For SiGeO4 (Pmn2_1), the mean nearest-neighbour distance should be 1.8181 Å, within 0.0020 Å. Which shear strain between [001] and [100] gives this? Rigid-ion Morse calculations in LAMMPS 22 Jul 2025 are used to find out. The available settings are 0, +1.5, +3 and +4.5 %, and no others.

Start at +4.5 %. The result is 1.8121 Å. Run one used an end setting and came out too low. That leaves settings on one side only. Next is +3 %, which gives 1.8217 Å. The search ends without a match. 1.8181 Å falls between the results of the neighbouring settings +3 % and +4.5 %, but neither is within the tolerance. The closest is +3 %, at 1.8217 Å. Interpolating in a straight line gives about +3.6 %.